At what strain along [001] under uniaxial stress does the density of AgMo (Cmmm) come to 10.760 g/cm³, within 0.006 g/cm³? Calculations with PET-OMAD-S in UPET 0.3.1 will settle this. It is worth stating the constraint explicitly: the only settings available for runs are -1, 0, +1 and +2 %.

We begin at -1 % and obtain 10.798 g/cm³. The value so far is too high. Since stretching a crystal usually lowers its density, the next setting should lie on the side this indicates, and so we take +1 %, which gives 10.725 g/cm³. The straight line through the two most recent results crosses the target close to 0.0 %. So we run at 0 %, the nearest setting, and get 10.760 g/cm³. This result is within the tolerance, so the search is finished.